**A search among crystals that contain lead for a chosen bulk modulus**

Goal: a bulk modulus of 80 GPa, to within 4 GPa. The candidates are 13 crystals that contain lead. PBE calculations in SIESTA are run for one at a time. We start from earlier calculations. They give the following formation energy for the candidates.

```
candidate          formation energy (eV/atom)
SnPbBi2O6 (R-3)                        -1.224
LiPb (CsCl type)                       -0.279
SiPb3 (P6_3mc)                          0.404
Sr2ZrPbO6 (Fm-3m)                      -2.567
CdPbAs2 (P-4m2)                         0.040
SiPb3O (Pm-3m)                         -0.051
PbS (rock salt)                        -0.641
Ba2ZrPbO6 (Fm-3m)                      -2.644
Ti2SnPbO6 (R-3)                        -2.214
SrTi2PbO6 (Fm-3m)                      -2.841
Sc2SnPbO6 (R-3)                        -2.386
PbF2 (fluorite)                        -2.463
SrPbS2O6 (Pm)                          -1.681
```

We can use a trend here. Earlier results for crystals that contain lead show that the bulk modulus is mostly lower where the formation energy is higher. This points to the next candidate.

1. Candidate one is PbS. Its calculated bulk modulus is 50 GPa.
2. Below target, so the search turns to a lower formation energy. SnPbBi2O6 has -1.224 eV/atom and gives 67 GPa.
3. By a straight line through the last two points, the target needs a formation energy near -1.670 eV/atom. SrPbS2O6 is closest, at -1.681 eV/atom, and gives 54 GPa.
4. For SrPbS2O6, the value went the wrong way. So formation energy alone does not decide the result. We continue. With the result too low, PbF2 is taken next, as its formation energy of -2.463 eV/atom is lower. It gives 79 GPa.

It meets the tolerance. This crystal is the answer, found after four runs.